### Tuning the density of B2SbN (P3m1) through the biaxial strain in the (0001) plane

For B2SbN (P3m1), I determine with PBE calculations in SIESTA the biaxial strain in the (0001) plane at which the density comes to 5.090 g/cm³ within 0.010 g/cm³. The settings available to me were -1, 0, +1 and +2 %, and I have no results in between.

I begin at 0 %, where I find 5.273 g/cm³.

At this point my result was too high. It is known that stretching a crystal usually lowers its density, so the next setting I chose was +2 %, and it yielded 5.095 g/cm³. This is close enough to 5.090 g/cm³ to meet the tolerance, and I stopped there.